PBEsol calculations in the unnamed plane-wave code are used to find the share of Zr replaced by Hf at which ZrO2 (P4_2/nmc) has a density of 8.246 g/cm³, to within 0.200 g/cm³. Calculations can be done at 0, 25, 50, 75 and 100 % only.

First run at 100 %: 10.635 g/cm³. The first run used a setting at one end of the available range, and its value came out too high. Only settings on one side remain, so the next run uses 75 %. It gives 9.504 g/cm³.

On a straight line through the last two runs, the target falls at about 47 %. The run at 50 %, closest to that, gives 8.380 g/cm³. This is within the tolerance, so the search ends.